The aim is to find the thickness of a film with (110) faces at which the electron affinity of CdTe (zinc blende) equals 3.91 eV to within 0.02 eV. Calculations were performed with PBE in GPAW. Prior to these calculations, the crystal structures were relaxed with PBEsol. Within this data set, the setting takes the values 6.9, 9.2, 11.5 and 13.8 Å only.

Starting at 9.2 Å, the calculation gives 3.70 eV. The result lies below the target. A second run at 13.8 Å, needed to establish the direction, gives 3.90 eV. With this result inside the tolerance, the search is complete. It required two runs.